## Crystals of space group Cmmm screened by density

Which of 11 crystals of space group Cmmm has a density of 11.407 g/cm³, within 0.200 g/cm³? We calculate the density with SevenNet-l3i5 in SevenNet 0.13.0, one candidate at a time. The table below gives the known mean atomic mass of each candidate.

```json
[
  {"candidate": "Sr4TiRuO8", "mean atomic mass (u)": 45},
  {"candidate": "Ni5Pt", "mean atomic mass (u)": 81},
  {"candidate": "MgZnSe2", "mean atomic mass (u)": 62},
  {"candidate": "SiTeO4", "mean atomic mass (u)": 37},
  {"candidate": "TiVO4", "mean atomic mass (u)": 27},
  {"candidate": "TiMnGa2", "mean atomic mass (u)": 61},
  {"candidate": "CoCu", "mean atomic mass (u)": 61},
  {"candidate": "TiNbO4", "mean atomic mass (u)": 34},
  {"candidate": "Zr2NbSiO8", "mean atomic mass (u)": 36},
  {"candidate": "TiTaO4", "mean atomic mass (u)": 49},
  {"candidate": "Hf2VWO8", "mean atomic mass (u)": 60}
]
```

Among crystals of space group Cmmm, a higher mean atomic mass mostly goes with a higher density, according to earlier results. That helps us pick the next candidate. We begin with TiMnGa2 and get 6.984 g/cm³. That is too low. So next we pick a crystal with a higher mean atomic mass: Ni5Pt, at 81 u. It gives 11.526 g/cm³. This is the crystal we were looking for.